## A target Young's modulus among crystals that contain scandium

The question is which of 17 crystals that contain scandium has a Young's modulus of 340 GPa, within 10 GPa. The Young's modulus is calculated with PET-OMat-S in UPET, one candidate at a time.

The following values of the formation energy were calculated earlier. There is one per candidate.

```json
[
  {"candidate": "SrScGa8", "structure": "C2/m", "formation energy (eV/atom)": -0.3056},
  {"candidate": "YSc3GaN5", "structure": "R3m", "formation energy (eV/atom)": -1.4919},
  {"candidate": "ScAlAsP", "structure": "Pmn2_1", "formation energy (eV/atom)": -0.7483},
  {"candidate": "ScTiN2", "structure": "P4/mmm", "formation energy (eV/atom)": -1.8562},
  {"candidate": "ScAl5N6", "structure": "P3m1", "formation energy (eV/atom)": -1.4533},
  {"candidate": "Sc5Al3N8", "structure": "C2/m", "formation energy (eV/atom)": -1.6194},
  {"candidate": "ScInN2", "structure": "P2/m", "formation energy (eV/atom)": -0.8153},
  {"candidate": "CaScBiTe2Se2", "structure": "P2/m", "formation energy (eV/atom)": -1.1030},
  {"candidate": "ScNi6TeC2S", "structure": "Pm", "formation energy (eV/atom)": -0.1044},
  {"candidate": "ScNbGe2Te2", "structure": "P4mm", "formation energy (eV/atom)": -0.5899},
  {"candidate": "ScPd7As2", "structure": "I4/mmm", "formation energy (eV/atom)": -0.5860},
  {"candidate": "ScInN2", "structure": "P4/nmm", "formation energy (eV/atom)": -0.8246},
  {"candidate": "Sc2TeSe", "structure": "R-3m", "formation energy (eV/atom)": -1.3657},
  {"candidate": "ScAl8Co4", "structure": "I4/mmm", "formation energy (eV/atom)": -0.5105},
  {"candidate": "Sc5As4Se", "structure": "I4/m", "formation energy (eV/atom)": -1.4538},
  {"candidate": "Sc3In2N5", "structure": "I4/mmm", "formation energy (eV/atom)": -1.0521},
  {"candidate": "ScGa2InN4", "structure": "Pm", "formation energy (eV/atom)": -0.6298}
]
```

Among crystals that contain scandium, a higher formation energy usually goes with a lower Young's modulus. The search uses this to pick the next candidate.

For Sc5As4Se, the first candidate, the Young's modulus is 130 GPa.

The result is below the target. The next candidate should have a lower formation energy. That is ScTiN2, at −1.8562 eV/atom, which gives 390 GPa.

The linear estimate for the formation energy is about −1.7788 eV/atom. Of the remaining crystals, Sc5Al3N8 is closest, at −1.6194 eV/atom. The value is 343 GPa.

This matches the target of 340 GPa within the tolerance. The search ends with this crystal.